Which of these 11 crystals that contain oxygen has a density of 2.644 g/cm³, within 0.200 g/cm³? We find out by calculating one candidate after another with SevenNet-0+D3(BJ) in SevenNet.

Known beforehand, the mean atomic mass of the candidates:

| candidate | structure | mean atomic mass (u) |
|---|---|---|
| BPO4 | I-4 | 17.6 |
| Ba2AgSbO6 | I4/m | 60.0 |
| MgZnSiO4 | Cm | 26.0 |
| SrHfTa2O8 | Cm | 63.0 |
| ZrTa2HgO8 | Cm | 65.1 |
| V2ZnO6 | C2/m | 29.3 |
| LaScSb2O6 | R3m | 52.3 |
| Hf2SiSnO8 | Imm2 | 52.6 |
| Ga4SiSnO10 | Amm2 | 36.6 |
| ScGa2InO6 | P-3m1 | 39.5 |
| Li2SnO3 | Cmc2_1 | 30.1 |

Earlier results on crystals that contain oxygen link the two properties. Where the mean atomic mass is higher, the density is mostly higher as well, and this guides which candidate to try.

The first crystal calculated is SrHfTa2O8. Result: 7.523 g/cm³.

Too high. So next a crystal with a lower mean atomic mass: BPO4, whose mean atomic mass is 17.6 u. It gives 2.765 g/cm³.

This is the crystal that was sought, with a value matching 2.644 g/cm³.